The aim is to find the pressure at which LaNbAlPbO6 (F-43m) reaches a density of 7.755 g/cm³, to within 0.040 g/cm³. We use PBE calculations, run in the unnamed plane-wave code. The settings we can compute are limited to 0, 5, 10 and 20 GPa.

The starting point is 0 GPa, with a result of 7.560 g/cm³. The value so far is too low. Since pressure raises the density, the next setting to try is 10 GPa, which gave 7.954 g/cm³. The linear estimate from the last two runs is about 4.9 GPa. The nearest setting we can use is 5 GPa, and it gives 7.765 g/cm³. That is inside the tolerance for a target of 7.755 g/cm³, so we stop after three runs.

Here is a summary of all the runs above, listed in the order we ran them.

```json
[
  {"pressure (GPa)": 0, "density (g/cm³)": 7.560},
  {"pressure (GPa)": 10, "density (g/cm³)": 7.954},
  {"pressure (GPa)": 5, "density (g/cm³)": 7.765}
]
```